This page follows a search among 10 crystals of three elements for a band gap of 1.636 eV, within 0.100 eV. Each candidate gets its own mBJ calculation in VASP. We relax the crystal structures with PBE+D3(BJ) before these calculations.

For each candidate we already know the mean atomic mass, as listed below.

| candidate | structure | mean atomic mass (u) |
|---|---|---|
| As2Te2O | R3m | 84.21 |
| MgTiO3 | P4mm | 24.03 |
| Al2TeSe | R3m | 65.13 |
| MgZrO3 | P4mm | 32.71 |
| AuBiCl4 | C2/m | 91.29 |
| SiPbI6 | C2 | 124.59 |
| ZrHf3Se8 | P2/m | 104.87 |
| CdPbO2 | P2_1/m | 87.90 |
| SiCO4 | Cmmm | 17.35 |
| GeSn3Se8 | P2/m | 88.38 |

Earlier results for crystals of three elements show that those with a higher mean atomic mass mostly have a smaller band gap. We use this to guide the choice.

First comes SiCO4, with a result of 3.545 eV. We need a lower result, so we take Al2TeSe, with a higher mean atomic mass of 65.13 u. The calculation gives 1.544 eV. So this crystal is the one we look for, found after two runs.